We wish to determine the biaxial strain in the (0001) plane for which W2SeS3 (P3m1) has a strain normal to the plane of 0.41 %, allowing a tolerance of 0.04 %. Each trial is a calculation with PET-OMAD-S+D3(BJ), carried out in UPET 0.3.1. Calculations are available only at the following settings: -1, -0.5, +0.5 and +1 %.

At +1 %, the initial run gives -0.39 %. Because a crystal that is stretched in a plane usually gets thinner across it, a result that is too low tells us on which side of the current setting to look. The next run uses +0.5 % and yields -0.19 %.

Drawing a straight line through the two most recent points, we expect the target at roughly -1.00 %. The closest setting we can use is -1 %. It gives 0.39 %. This value is close enough to 0.41 %, and the search is complete after three runs.